A hunt through crystals that contain samarium for a target mean nearest-neighbour distance

Which of 10 crystals that contain samarium has a mean nearest-neighbour distance of 1.1954 Å, within 0.0500 Å? To find out, we calculate the mean nearest-neighbour distance with PET-OMat-S in UPET 0.3.1, one candidate at a time. The mean atomic mass of every candidate is already known:

```
candidate          structure  mean atomic mass (u)
LaSmNi2Rh2              Imm2                102.08
SmH3O3                P6_3/m                 28.77
SmPTe                 P4/nmm                102.98
LaSm                    R-3m                144.63
SmAuO3      cubic perovskite                 79.07
NdSmMg2              Heusler                 85.80
CaSm                  P4/mmm                 95.22
LaSmPt2Rh2              Imm2                147.54
SmGd2AlN              P4/mmm                101.17
SmPtSi3                 I4mm                 85.94
```

For crystals that contain samarium, earlier results show that mean atomic mass and mean nearest-neighbour distance tend to rise together: a higher mean atomic mass mostly means a larger mean nearest-neighbour distance. We use this to pick the next candidate. First up is LaSmNi2Rh2, and its mean nearest-neighbour distance is 2.7490 Å. That is too high, so the next pick has a lower mean atomic mass: SmH3O3, at 28.77 u. It gives 1.1903 Å. That settles it: this crystal is the one we were after.